Problem: which of 12 films that contain mercury has an ionisation energy of 5.11 eV within 0.08 eV? The ionisation energy is calculated one candidate at a time with r2SCAN in VASP. Before the calculations reported here, each structure was relaxed using PBEsol. Values of band gap for the candidates, from earlier calculations:

| candidate | crystal structure | film | band gap (eV) |
|---|---|---|---|
| HgCdTe2(11-20) | R3m | 9.2 Å | 1.29 |
| Zn2CdHgS4(010) | Cm | 7.9 Å | 2.22 |
| Cd2HgTe2Se(11-20) | P3m1 | 6.7 Å | 1.58 |
| MgHg2Te2S(100) | Imm2 | 8.9 Å | 0.89 |
| Hg5Si2Ge3S5(11-20) | – | 9 Å, Si at the surface | 0.72 |
| K4HgP2(11-20) | R-3m | 11.2 Å | 0.94 |
| Hg5Ge3Sn2S5(11-20) | – | 9 Å, Sn at the surface | 0.76 |
| Cd2HgSe2S(100) | Imm2 | 4.3 Å | 1.84 |
| Zn5Cd3Hg2O10(11-20) | – | 8 Å, Hg at the surface | 1.39 |
| Zn3Hg2Te5(100) | I-4m2 | 4.4 Å | 1.79 |
| Hg5Ge3Pb2S5(11-20) | – | 9 Å, Pb at the surface | 0.78 |
| CdHgSeS(11-20) | R3m | 8.5 Å | 1.35 |

In earlier results for films that contain mercury, the ionisation energy mostly rises with the band gap: a larger band gap goes with a higher ionisation energy. The candidates are chosen accordingly.

Starting with Hg5Ge3Sn2S5(11-20), the calculated ionisation energy is 4.69 eV.

Since the value lies below the target, K4HgP2(11-20) is chosen for its larger band gap of 0.94 eV. It yields 2.73 eV.

Contrary to the guide, K4HgP2(11-20) moves the result away from the target. The band gap is therefore not the only factor, and the search goes on. Since the value lies below the target, Zn2CdHgS4(010) is chosen for its larger band gap of 2.22 eV. It yields 6.25 eV.

A linear estimate gives about 1.81 eV for the band gap required. Among the candidates not yet calculated, Zn3Hg2Te5(100) is closest at 1.79 eV. Its result is 5.15 eV.

This crystal is the one sought, and the search ends after four runs.